This search looks for the pressure that gives CoRh (R-3m) a density of 10.51 g/cm³, within 0.01 g/cm³. All runs use MACE-MPA-0 in MACE. The choice is limited to 0, 1.5, 3 and 4.5 GPa. Runs at other settings are not possible.

The search starts at 0 GPa, which gives 10.37 g/cm³.

Pressure raises the density. The value so far is too low. So 3 GPa is tried next. It gives 10.50 g/cm³. This is close enough. The search is complete after two runs.